**Locating a target band gap among crystals that contain indium**

To find a crystal among 14 crystals that contain indium whose band gap is 0.20 eV, within 0.05 eV, we run PBEsol+D3 calculations in GPAW 26.7.0 for one candidate at a time.

Earlier calculations give the mean nearest-neighbour distance for every candidate, as listed in the following table.

| candidate | structure | mean nearest-neighbour distance (Å) |
|---|---|---|
| Al3InO6 | R3 | 1.897 |
| GaIn2P3 | Imm2 | 2.419 |
| In2BiP | P-4m2 | 2.646 |
| GaInS2 | P-3m1 | 2.425 |
| GaInAs2 | P-4m2 | 2.504 |
| InTe | P6_3/mmc | 2.777 |
| AlIn2Sb2P | I-4m2 | 2.607 |
| GaInAsP | I2_12_12_1 | 2.439 |
| LaInN2 | P4/mmm | 2.455 |
| InTe | C2/m | 2.833 |
| GaInSe2 | P-3m1 | 2.543 |
| InSb | wurtzite | 2.795 |
| InCuO2 | P6_3/mmc | 1.919 |
| In2CdS4 | spinel | 2.520 |

The choice is guided by a trend seen in earlier results for crystals that contain indium: a larger mean nearest-neighbour distance mostly comes with a smaller band gap.

For InSb, the first candidate, the result is 0.00 eV.

The result is too low. Following the rule of thumb, we pick InTe (P6_3/mmc), which has a smaller mean nearest-neighbour distance of 2.777 Å, and obtain 0.18 eV.

It matches the target of 0.20 eV, and the search stops with this crystal.